One at a time, 10 crystals that contain boron are examined with PET-OMAD-S in UPET to find a crystal whose Debye temperature comes to 770 K, within 30 K.

Previous calculations have established the volume per atom of all the candidates, which are summarised in the table below.

| candidate | volume per atom (Å³) |
|---|---|
| LuCo3B2 (P6/mmm) | 10.23 |
| LaRu3B2 (P6/mmm) | 13.34 |
| Nb2MoB6 (R-3m) | 8.94 |
| YB2 (P6/mmm) | 11.83 |
| B2PN (Cm) | 8.65 |
| In4BSb4As (R3m) | 29.81 |
| HfTa3B8 (P6/mmm) | 9.18 |
| TiB12C2 (R-3m) | 7.64 |
| TiVB2 (C2/m) | 9.57 |
| Sc2AlGaB2N6 (Cm) | 10.19 |

The choice of candidates is guided by a trend seen in earlier results for crystals that contain boron, in which a larger volume per atom is mostly accompanied by a lower Debye temperature. For B2PN, the first crystal examined, the result is 1194 K. The result exceeds the target, and the search turns to a larger volume per atom. The choice is LaRu3B2, at 13.34 Å³, which yields 404 K. The target should lie near a volume per atom of 11.17 Å³, by a straight line through the last two results. YB2 has 11.83 Å³, the nearest value left. The calculation gives 746 K. That matches the target of 770 K, so this crystal is the one being looked for.